Finding the thickness of a film with (0001) faces at which WSi2 (P6_422) reaches a target surface energy

Calculations with PBE in VASP were used to determine the thickness of a film with (0001) faces at which WSi2 (P6_422) attains a surface energy of 2.07 J/m², within 0.01 J/m². Only the settings 4.4, 6.6, 8.9 and 11.1 Å are accessible in the present set of runs.

Starting from 8.9 Å, we obtain 1.93 J/m². Being too low, the result alone does not indicate the way to go, so we tried 6.6 Å next and obtained 1.99 J/m². Because the previous step did not go far enough, the next run was at 4.4 Å. It gives 2.07 J/m². The result agrees with the target of 2.07 J/m² within the tolerance, so the search stopped here.

A full record of the runs, kept in the order of execution, is given in the table below.

| thickness (Å) | surface energy (J/m²) |
|---|---|
| 8.9 | 1.93 |
| 6.6 | 1.99 |
| 4.4 | 2.07 |